Among 11 crystals of space group P3m1 that contain sulfur, we looked for a band gap of 0.474 eV, within 0.100 eV. The band gap was computed with HSE06 in the unnamed code for one candidate at a time. The crystal structures had been relaxed beforehand with PBEsol. The mean atomic mass of each candidate is known and given in the table.

```
candidate   mean atomic mass (u)
Mg2Cd2TeS3                    62
LiCrSO                        27
Mn2CdHgS4                     69
Be2CdHgS4                     57
Zn2SeS                        60
CdCu2HgS4                     71
CdHgSn2S4                     85
FeCu2Se2S                     62
In2CS                         68
LiPSO                         21
Zn2Cd2TeS3                    72
```

We guided the choice by a trend seen in earlier results for crystals of space group P3m1 that contain sulfur. Those with a higher mean atomic mass mostly show a smaller band gap. The first candidate is LiCrSO. Its band gap is 2.425 eV. To lower the result, we chose Mg2Cd2TeS3, whose mean atomic mass is higher (62 u). This gives 1.276 eV. The value is too high. The next candidate, Zn2Cd2TeS3, has a higher mean atomic mass of 72 u and gives 0.422 eV. It is therefore the crystal we were looking for. The search took three runs.